The aim is to find the strain along [0001] under uniaxial stress at which CdCO3 (R-3c) has a volume per atom of 11.52 Å³, within 0.01 Å³. The runs use PBEsol in Quantum ESPRESSO 7.5. Calculations are available only at -0.75, 0, +0.75 and +1.5 %.

At 0 %, the first result is 11.48 Å³. So far the value was too low. The search moved to +1.5 % because stretching a crystal usually gives it more volume. This run gave 11.56 Å³.

A straight line through the last two runs reaches the target at about +0.75 %. The nearest available setting is +0.75 %. It gives 11.52 Å³. This is within the tolerance, and the search ended.